For WSeS (P-6m2), the biaxial strain in the (0001) plane is varied until the effective hole mass comes to 0.775 mₑ within 0.005 mₑ, with each run calculated by LDA in GPAW. Before these calculations, all structures were relaxed with r2SCAN+D3(BJ). Runs are possible only at the following settings: -1, -0.5, 0, +0.5 and +1 %.

At 0 %, the first result is 0.749 mₑ.

As the value is below the target and the direction is not yet known, a run at +1 % follows. The result is 0.707 mₑ.

A straight line through the last two runs reaches the target at about −0.62 %. The nearest available setting is −0.5 %, which gives 0.774 mₑ.

That is close enough to 0.775 mₑ, and the search stops after three runs.

The table below lists every run described above, in the order in which it was made.

```
strain (%)  hole mass (mₑ)
0                    0.749
1                    0.707
−0.5                 0.774
```